**Finding the share of Ni replaced by Cu at which Ni (fcc) has a given Young's modulus**

Find the share of Ni replaced by Cu for which the Young's modulus of Ni (fcc) equals 157.5 GPa, within 1.0 GPa. The calculations use PBEsol and run in VASP. A calculation is possible at 0, 25, 50, 75 and 100 %, but at no other setting.

The first run is at 25 %. It gives 238.4 GPa.

The value exceeds the target. A second point is needed to see the trend. At 75 % we get 161.3 GPa.

The value moved toward the target but did not reach it. So we continue to 100 %. It gives 158.2 GPa.

This is within the tolerance, so the search ends.

We now collect the runs in one table. They appear in the order in which they were made.

```
share replaced (%)  Young's modulus (GPa)
25                                  238.4
75                                  161.3
100                                 158.2
```